Among 14 crystals that contain chlorine, which has a volume per atom of 31.71 Å³, within 0.60 Å³? To find out, we calculated the volume per atom of one candidate at a time with RPBE in SIESTA.

The following table gives the known mean atomic mass of each candidate.

| candidate | structure | mean atomic mass (u) |
|---|---|---|
| BaPbCl2F2 | R-3m | 75.6 |
| CdNiPCl | I-4m2 | 59.4 |
| Cs2CdHgCl6 | Fm-3m | 79.2 |
| Cs2LaAgCl6 | Fm-3m | 72.5 |
| Ba2Cl2O | Cmmm | 72.3 |
| LuClO | P4/nmm | 75.5 |
| CsCdCl3 | cubic perovskite | 70.3 |
| PdPtCl8 | Imm2 | 58.5 |
| TiNbCl6 | Fm-3m | 44.2 |
| CaNiPCl | I-4m2 | 41.3 |
| LaClO | P4/nmm | 63.5 |
| LiNiClO6 | P312 | 21.9 |
| CaPdCl6 | R-3 | 44.9 |
| Cs2LaTlCl6 | Fm-3m | 82.2 |

The choice is guided by earlier results for crystals that contain chlorine: those with a higher mean atomic mass mostly also have a larger volume per atom.

The search begins with LaClO. Its volume per atom is 20.61 Å³.

Since the result is too low, we moved to a higher mean atomic mass and calculated Cs2LaTlCl6 (82.2 u), obtaining 41.61 Å³.

The linear estimate based on the last two results is a mean atomic mass of about 73.4 u. We therefore calculated Cs2LaAgCl6, whose mean atomic mass of 72.5 u is the closest among those left, and obtained 35.67 Å³.

A linear estimate from the last two results places the target near a mean atomic mass of 66.0 u. The closest remaining candidate is CsCdCl3, at 70.3 u, which gives 31.44 Å³.

With this result, the crystal is identified after four runs.